# Finding the strain along [100] under uniaxial stress at which Mo2C (Pbcn) reaches a chosen volume per atom

The aim here is to find the strain along [100] under uniaxial stress at which the volume per atom of Mo2C (Pbcn) reaches 12.42 Å³, within 0.01 Å³. This is done with calculations using PBE in GPAW. Calculations can only be carried out at the following settings: -3, -1.5, 0, +1.5 and +3 %.

The first run, at +1.5 %, gives 12.55 Å³. The current result is too high. From physics it is known that stretching a crystal usually gives it more volume. Following this, the next run used -1.5 % and gave 12.42 Å³. The result is within the tolerance, so the search is complete after two runs.